## Which of the films with (11-20) faces that contain phosphorus comes closest to the wanted ionisation energy

The goal is a crystal with an ionisation energy of 6.109 eV, within 0.090 eV, from among 11 films with (11-20) faces that contain phosphorus. Each candidate is computed separately using r2SCAN in the unnamed plane-wave code. All structures had been relaxed with PBE before these calculations. The band gap of each candidate is known from earlier calculations and is listed below.

| candidate | crystal structure | film | band gap (eV) |
|---|---|---|---|
| AlGaPN(11-20) | R3m | 7.0 Å | 0.9 |
| Ga5AsP4(11-20) | R3m | 3.9 Å | 2.1 |
| Ga3InP4(11-20) | P3m1 | 7.9 Å | 2.0 |
| Al2AsP(11-20) | R3m | 4.0 Å | 2.4 |
| In2AsP(11-20) | R3m | 6.4 Å | 0.9 |
| Al5P3N2(11-20) | R3m | 7.2 Å | 1.9 |
| Cs4PBr(11-20) | R-3m | 12.5 Å | 0.3 |
| In2SbP(11-20) | P3m1 | 4.4 Å | 1.9 |
| GaIn4P5(11-20) | R3m | 6.2 Å | 0.9 |
| In4P3N(11-20) | R3m | 8.1 Å | 1.0 |
| BaCaGa4P4(11-20) | P-3m1 | 3.9 Å | 0.9 |

Earlier results for films with (11-20) faces that contain phosphorus show that those with a larger band gap mostly have a higher ionisation energy. This guides the choice.

The calculation for AlGaPN(11-20), the first candidate, yields 4.970 eV. Since the value is too low, the search moves to a larger band gap. Al5P3N2(11-20), with 1.9 eV, gives 5.660 eV. This is too low, so a crystal with a larger band gap is next: Ga5AsP4(11-20), with 2.1 eV. It gives 5.767 eV. A value below the target calls for a larger band gap. The choice is Al2AsP(11-20), whose band gap is 2.4 eV, and its result is 6.096 eV. This crystal is the one sought, and the search ends.